Search among crystals of three elements for a target mean nearest-neighbour distance

Which of 11 crystals of three elements has a mean nearest-neighbour distance of 2.566 Å, within 0.030 Å? The mean nearest-neighbour distance is calculated with PBEsol in GPAW 26.7.0, one candidate at a time.

Below, the known mean atomic mass is given for each candidate.

```
candidate          mean atomic mass (u)
Ni6BC2 (P-62m)                    43.00
ZnSnN2 (Pmc2_1)                   53.03
HfMoS5 (Pmn2_1)                   62.11
MnFeNi2 (Pmmm)                    57.04
Ge3Sn2Se5 (C2/m)                  85.02
LaGaIn (P-6m2)                   107.82
CrRu2Si (Heusler)                 70.56
Co2NiCu (Cm)                      60.03
MnMo6Se8 (R-3)                    84.16
CoNiSi2 (P4/mmm)                  43.45
AgAuCl2 (R3m)                     93.94
```

Earlier results for crystals of three elements show that those with a higher mean atomic mass mostly have a larger mean nearest-neighbour distance, and this guides the choice. The search begins with LaGaIn, which gives 2.870 Å. Too high. Next comes Ge3Sn2Se5, whose mean atomic mass is lower at 85.02 u, and it gives 2.794 Å. Since the result is too high, CrRu2Si is chosen for its lower mean atomic mass (70.56 u). It gives 2.538 Å. With the target of 2.566 Å met within the tolerance, this crystal is the one that was looked for.